# The longitudinal speed of sound of crystals of space group P-3m1 that contain silicon and the selection of a candidate

Calculations with PBEsol in VASP 6.6.1 are used, one candidate at a time, to find which of 11 crystals of space group P-3m1 that contain silicon has a longitudinal speed of sound of 5.0 km/s to within 0.2 km/s. The mean atomic mass is already known for every candidate and is listed below.

| candidate | mean atomic mass (u) |
|---|---|
| Ni2RuSi6 | 43.00 |
| Pd3Si2 | 75.09 |
| BaSi2 | 64.50 |
| SrAl2Si2 | 39.55 |
| Si3Sn | 50.74 |
| Si3Ge | 39.22 |
| SiGe5 | 65.21 |
| SiC5 | 14.69 |
| Ru3Si2 | 71.88 |
| Si3C | 24.07 |
| ZrSi2N3 | 31.57 |

Within crystals of space group P-3m1 that contain silicon, earlier results show that the longitudinal speed of sound is mostly lower where the mean atomic mass is higher. This tendency guides the selection.

With Si3Ge as the first candidate, the result is 7.2 km/s. Next comes Si3Sn, chosen for its higher mean atomic mass of 50.74 u because the last result was too high, and it yields 6.0 km/s. A straight line through the last two results puts the target at a mean atomic mass of about 60.34 u. Of the candidates left, BaSi2 comes nearest at 64.50 u, and it gives 5.0 km/s. Here the tolerance is met, and this crystal is the one that was looked for.